Which biaxial strain in the (001) plane brings the volume per atom of GeSn3 (P-4m2) to 33.124 Å³, within 0.060 Å³, can be answered with PBE calculations in SIESTA 5.4.2, and that is what was done here. We can run the calculation at -2.4, -1.6, -0.8 and 0 % and at no other setting.

At 0 %, the first result is 33.877 Å³. At this point the result is too high. We know that stretching a crystal usually gives it more volume, so the search moves to -0.8 %, and that run gives 33.586 Å³. A linear estimate from the last two results points to roughly -2.07 %. Running at -2.4 %, the nearest setting to that, gives 32.990 Å³. The target lies between the results at -2.4 % and -0.8 %, so the next run is at -1.6 %, in between, and it gives 33.290 Å³. The target of 33.124 Å³ lies between the results for -2.4 % and -1.6 %, which are neighbouring settings, but neither result is within the tolerance. The closest is -2.4 % at 32.990 Å³, and a straight line between the two results would reach the target at about -2.04 %.